Question: which of 12 crystals that contain sulfur reaches a density of 7.023 g/cm³, within 0.100 g/cm³? I compute candidates one by one using r2SCAN in VASP 6.6.1. Known values of the mean atomic mass for the candidates:

<table>
<tr><th>candidate</th><th>structure</th><th>mean atomic mass (u)</th></tr>
<tr><td>Cd4Se3S</td><td>P-43m</td><td>90</td></tr>
<tr><td>Cd2TeS</td><td>Pmn2_1</td><td>96</td></tr>
<tr><td>Sn2Pb2TeSeS2</td><td>Pm</td><td>115</td></tr>
<tr><td>GaCd2AuS4</td><td>I-42m</td><td>77</td></tr>
<tr><td>MgPb4Se2S3</td><td>Cm</td><td>111</td></tr>
<tr><td>Si2Sn2SO7</td><td>Cm</td><td>36</td></tr>
<tr><td>BaAg2S2</td><td>P-3m1</td><td>83</td></tr>
<tr><td>Mg3SnTe2S2</td><td>P4/mmm</td><td>64</td></tr>
<tr><td>AlCuS2</td><td>I-42d</td><td>39</td></tr>
<tr><td>SrCaS2</td><td>P4/mmm</td><td>48</td></tr>
<tr><td>Mg2Zn2SeS3</td><td>R3m</td><td>44</td></tr>
<tr><td>CoPd3Te2SeS</td><td>P3m1</td><td>93</td></tr>
</table>

Among crystals that contain sulfur, a higher mean atomic mass has mostly gone with a higher density in earlier results. This guides which candidate I try next. First, Si2Sn2SO7: 4.746 g/cm³. Since the value falls short, I move to a higher mean atomic mass and choose GaCd2AuS4 (77 u). The result is 5.533 g/cm³. Below the target, so the next candidate should have a higher mean atomic mass. MgPb4Se2S3, at 111 u, gives 7.034 g/cm³. It matches the target of 7.023 g/cm³, and I stop after three runs.